Among 11 crystals that contain cobalt, find one with a Debye temperature of 387.3 K to within 9.0 K. Each candidate needs its own MACE-MPA-0 calculation in MACE.

The mean atomic mass of each candidate is known in advance. Here it is.

\begin{tabular}{lrr}
\hline
candidate & structure & mean atomic mass (u) \\
\hline
HfCoNi2Si4 & Pm & 58.4 \\
MnCoSiGe & P2\_1 & 53.6 \\
Al8CoNi4Cu & P2/m & 40.9 \\
HfCo2MoSi2 & Pmn2\_1 & 74.7 \\
CoNiB2 & P4/mmm & 34.8 \\
CrCoSn2 & P2/m & 87.1 \\
Al5Co & P4/mmm & 32.3 \\
Co2PdPt & Pmmm & 104.8 \\
Al2CoRh & Imm2 & 54.0 \\
TiAl4Co & Amm2 & 35.8 \\
Co3PtTe4 & P2/m & 110.3 \\
\hline
\end{tabular}

For crystals that contain cobalt, earlier results link mean atomic mass and Debye temperature. Where the mean atomic mass is higher, the Debye temperature is mostly lower. That steers the search. First up is CoNiB2, with a result of 711.8 K. That is too high. So we pick a crystal with a higher mean atomic mass: Co2PdPt, whose mean atomic mass is 104.8 u. It gives 385.8 K. That matches 387.3 K. The search ends after two runs.